## Tuning the minimum direct gap of ScN (rock salt) through the thickness of a film with (001) faces

We searched for the thickness of a film with (001) faces that gave ScN (rock salt) a minimum direct gap of 0.21 eV, within 0.02 eV. The calculations used r2SCAN in VASP. A prior relaxation with PBEsol supplied the crystal structures. Runs were possible only at 4.5, 9, 13.5 and 18 Å.

The search began at 4.5 Å, which gave 0.84 eV. The first run sat at the edge of the available settings, and its value came out too high. That left one side to search. 13.5 Å came next and gave 0.27 eV. The direction was right and the step too short. So we tried 18 Å, further on. The value was 0.22 eV. This was within the tolerance. The search stopped.

The table shows each run in turn, from the first to the last.

```
thickness (Å)  minimum direct gap (eV)
4.5                               0.84
13.5                              0.27
18                                0.22
```